### Search over biaxial strain in the (0001) plane for a chosen maximum zone-centre phonon frequency without LO shift of YGaN2 (P3m1)

For YGaN2 (P3m1), the biaxial strain in the (0001) plane that gives a maximum zone-centre phonon frequency without LO shift of 618.8 cm⁻¹, within 2.0 cm⁻¹, is sought with PBEsol calculations in the unnamed plane-wave code. Runs can be made at -2.4, -1.2, 0, +1.2 and +2.4 % and at no other settings.

Starting at 0 % gives 630.4 cm⁻¹.

That is too high, and one run does not show which way to go. A second run at +1.2 % gives 619.6 cm⁻¹.

That meets the target of 618.8 cm⁻¹ within tolerance. The search stops here, after two runs.